## InP (zinc blende): adjusting biaxial strain in the (111) plane to reach a wanted band gap

To see at which biaxial strain in the (111) plane InP (zinc blende) attains a band gap of 0.67 eV, within 0.01 eV, we run a sequence of calculations with PBE in Elk. For the structures themselves we relied on a previous relaxation with PBEsol. We should keep in mind that runs can only be made at the following settings: -1.5, -0.75, 0, +0.75 and +1.5 %.

A first run at -1.5 % yields 0.71 eV. With the first run at one end of the range and its value too high, there is only one direction left to search. 0 % comes next and yields 0.67 eV. This is within the tolerance, and the search is complete after two runs.